Problem: at which biaxial strain in the (001) plane does the minimum direct gap of TiO2 (Fd-3m) reach 3.281 eV, within 0.006 eV? We answer this with calculations using LDA in Quantum ESPRESSO. Runs are possible only at the settings 0, +0.75, +1.5 and +2.25 %.

Step 1: run at 0 %. The value is 3.358 eV.

The first setting lies at the end of the range. Its value is too high. So the search continues on the one side that is left, with +1.5 %. This gives 3.281 eV. This is within the tolerance. The search ends here.